Among 16 crystals of space group C2/c, the aim is one with a band gap of 5.978 eV, give or take 0.200 eV. The band gap is calculated with SCAN in VASP for one candidate after another. Structural relaxation was done beforehand, with PBEsol.

The table below lists the mean atomic mass of each candidate, known beforehand.

| candidate | mean atomic mass (u) |
|---|---|
| Zn2Te3O8 | 49.4 |
| SbS2 | 62.0 |
| LiAgPtH2 | 62.4 |
| TiTa2W | 148.4 |
| ZrTi2N3 | 38.2 |
| YTaO4 | 55.6 |
| NaAlSi2O6 | 20.2 |
| Y2ZrO5 | 43.6 |
| CdSn2TeSe2 | 105.9 |
| NaScSi2O6 | 22.0 |
| BiSbO4 | 65.8 |
| BaC2S2N2 | 36.2 |
| Cd2P3I | 74.1 |
| Zr2CN | 52.1 |
| Sr2ScTaO6 | 49.7 |
| HfTi2N3 | 52.7 |

Among crystals of space group C2/c, a higher mean atomic mass has mostly gone together with a smaller band gap in earlier results, and that pattern guides the search. Starting with NaScSi2O6, the calculation gives 5.742 eV. Since the value is below the target, NaAlSi2O6 follows, its mean atomic mass of 20.2 u being lower. It returns 6.058 eV. That matches the target of 5.978 eV, so this crystal is the one sought.